In this exercise, the minimum direct gap of 12 crystals of three elements is calculated one at a time with PBEsol in Quantum ESPRESSO until one comes within 0.10 eV of 1.32 eV. The crystal structures were relaxed beforehand with PBE, a different method from the one used for these values.

For every candidate, the mean atomic mass is already available:

```
candidate,mean atomic mass (u)
ScGa3O6 (Cm),35.01
Sc3AlO6 (Cm),25.78
TaAlO4 (Cmmm),45.32
Li7AuO4 (R-3m),25.80
ScAlO3 (Cm),23.99
Si2SnO6 (C2),30.10
Zr5SnN8 (F-43m),49.06
Mg3ZnO4 (R-3m),25.29
ZnCdSe2 (P3m1),83.93
NaNbS2 (P6_3/mmc),45.00
LiAgF2 (I-42d),38.20
InBN2 (R3m),38.41
```

To pick the next candidate, we use a trend seen in earlier results for crystals of three elements: a higher mean atomic mass mostly comes with a smaller minimum direct gap. We start with ScGa3O6. Its minimum direct gap comes out as 2.44 eV. The result is too high, so the search moves to a higher mean atomic mass. For Zr5SnN8, with 49.06 u, the value is 0.88 eV. Taking a straight line through the last two points, the target falls at a mean atomic mass of about 45.10 u. Nearest among the rest is NaNbS2 at 45.00 u, giving 1.33 eV. This crystal matches the target of 1.32 eV within the tolerance, so it is the one we were looking for.